**A search among crystals that contain silicon for a given density**

To find a crystal among 13 crystals that contain silicon whose density equals 10.9 g/cm³ within 0.3 g/cm³, we calculated the density candidate by candidate using optB86b-vdW in VASP. For all candidates, the mean atomic mass is available in advance and is summarized below.

| candidate | structure | mean atomic mass (u) |
|---|---|---|
| MgSi2GeN4 | I-4 | 26.14 |
| SiGe2C | P-4m2 | 46.34 |
| HfTaSi4 | F222 | 78.63 |
| Si2GeSnO8 | P2/m | 31.29 |
| Ni3IrSi4 | Pm | 60.08 |
| PdPtSiGe | Pmn2_1 | 100.55 |
| ZrHfRe2Si2 | P-62m | 116.38 |
| SiS2 | I-42d | 30.74 |
| TiTaSi4 | F222 | 56.86 |
| TaSi | NiAs type | 104.52 |
| NiPtSi2 | Pmc2_1 | 77.49 |
| Si5Sn | Imm2 | 43.19 |
| ZrSiO4 | R-3m | 30.55 |

For crystals that contain silicon, a higher mean atomic mass has mostly been found alongside a higher density in earlier results, which informed the order in which candidates were examined.

The initial calculation, for HfTaSi4, gives 8.5 g/cm³.

This is below the target, so we turned to a crystal with a higher mean atomic mass, namely PdPtSiGe (100.55 u), which gives 10.5 g/cm³.

Going by a linear estimate through the last two results, the target lies at a mean atomic mass near 104.93 u. Among the remaining crystals, TaSi is closest with 104.52 u, and it gives 10.9 g/cm³.

This crystal is therefore the one sought, and the search ended after three runs.